### A search over crystals of space group P6/mmm for a set mean nearest-neighbour distance

This example searches among 10 crystals of space group P6/mmm. The goal is a mean nearest-neighbour distance of 2.1927 Å, within 0.0300 Å. Each run calculates one candidate with LDA in Quantum ESPRESSO. For every candidate we already know the mean atomic mass. The table gives it.

| candidate | mean atomic mass (u) |
|---|---|
| Ti | 48 |
| NbB2 | 38 |
| HfBe5 | 37 |
| FeSn | 87 |
| MgB2 | 15 |
| CaCu5 | 60 |
| ZrBe5 | 23 |
| ZrCo6Si6 | 47 |
| YZn5 | 69 |
| CaPd5 | 95 |

To choose, we look at earlier results for crystals of space group P6/mmm. There, a larger mean nearest-neighbour distance mostly goes with a higher mean atomic mass.

1. Start with ZrCo6Si6. Its mean nearest-neighbour distance is 2.3315 Å.
2. Too high. We move to a lower mean atomic mass and choose HfBe5 (37 u). This gives 2.1985 Å.

The search ends here, since this crystal is the one we looked for.